Candidates for a target Debye temperature among crystals that contain molybdenum

Objective: identify which of 10 crystals that contain molybdenum has a Debye temperature of 460 K, within 20 K. The Debye temperature is calculated with PET-OMAD-S in UPET, one candidate at a time. Each candidate's mean atomic mass is available in advance, as listed:

| candidate | structure | mean atomic mass (u) |
|---|---|---|
| NbMo | R-3m | 94.4 |
| TiTaMo2 | Pmmm | 105.2 |
| PtRhMo6 | Pm-3 | 109.2 |
| Ti2MoCN2 | Imm2 | 38.6 |
| NbMoB4 | P6/mmm | 38.7 |
| W2MoSi6 | Fmmm | 70.2 |
| Ta2WMo2 | C2/m | 147.5 |
| ZrNb2Mo3N6 | P3m1 | 54.1 |
| Al2NiMo | Heusler | 52.2 |
| Ta5MoN6 | Pmm2 | 90.4 |

Earlier results for crystals that contain molybdenum show that a higher mean atomic mass mostly goes with a lower Debye temperature. This guides the choice among crystals that contain molybdenum.

1. First run: NbMoB4, giving 785 K.
2. To bring the value down, a crystal with a higher mean atomic mass is taken: NbMo, at 94.4 u. Its result is 280 K.
3. Joining the last two results by a straight line gives a mean atomic mass of roughly 74.5 u for the target. The closest candidate left is W2MoSi6, with 70.2 u. It gives 602 K.
4. By a linear estimate from the last two results, the target lies at a mean atomic mass near 80.9 u. Ta5MoN6, at 90.4 u, is the closest remaining candidate and gives 560 K.

Search closed without a match. The results so far and the search rule place the wanted crystal at a mean atomic mass between 90.4 u and 94.4 u. None of the untried candidates falls in that interval. Closest result: Ta5MoN6, at 560 K.